# Screening crystals that contain molybdenum for a target formation energy

Using CP2K with PBE, we calculate the formation energy of 11 crystals that contain molybdenum, one at a time, until one reaches -0.3331 eV/atom within 0.0800 eV/atom.

Earlier calculations provide the following mean nearest-neighbour distances for the candidates.

| candidate | structure | mean nearest-neighbour distance (Å) |
|---|---|---|
| MoB2 | P6_3/mmc | 1.94 |
| NbW2MoO8 | Cmmm | 1.99 |
| ZrMoSi3Ge | Amm2 | 2.72 |
| Ti2MoN3 | Immm | 2.11 |
| HfTi2MoC4 | P2/m | 2.18 |
| Ta2VMoC4 | C2/m | 2.16 |
| AlCuMo2Se8 | P2 | 2.47 |
| Li2HfMoO4 | P-6m2 | 2.12 |
| ScTaMo2 | P2/m | 2.77 |
| Hf3MoN4 | Cmmm | 2.21 |
| Zr2V2WMo | C2/m | 2.79 |

Among crystals that contain molybdenum, a larger mean nearest-neighbour distance has mostly gone with a higher formation energy in earlier results. We use this to pick candidates.

HfTi2MoC4 comes first, and its formation energy is -0.7251 eV/atom.

The result is below the target. Next is AlCuMo2Se8, with a larger mean nearest-neighbour distance of 2.47 Å, giving -0.2727 eV/atom.

With this result the crystal meets the target of -0.3331 eV/atom, and we stop after two runs.